This search varies the biaxial strain in the (0001) plane for GaN (wurtzite). The target density is 5.900 g/cm³, within 0.010 g/cm³. Each run is a calculation with PBEsol in SIESTA. The choice of setting is limited to -0.75, 0, +0.75 and +1.5 %.

The search starts at 0 %. The result is 6.038 g/cm³. Result so far: too high. From physics, stretching a crystal usually lowers its density. The search therefore continues with +1.5 %, which gives 5.903 g/cm³. This lies within the tolerance. The search is complete after two runs.